Target: an electron affinity of 4.445 eV for CrI3 (single layer), within 0.005 eV. Setting: biaxial strain in its plane. Method: PBEsol in Quantum ESPRESSO. Runs can be done only at 0, +0.75, +1.5 and +3 %, and at no other settings.

We start at 0 %, which gives 4.406 eV.

Run one used an extreme setting, and its value was too low. That leaves settings on one side only, and +1.5 % comes next, giving 4.458 eV.

Since the target falls between the results at 0 % and +1.5 %, we try +0.75 %, which lies in between. The result is 4.431 eV.

The search ends without a match. The target of 4.445 eV falls between the results for the neighbouring settings +0.75 % and +1.5 %, and both miss the tolerance. +1.5 % comes closest with 4.458 eV. Interpolating linearly puts the target at roughly +1.14 %.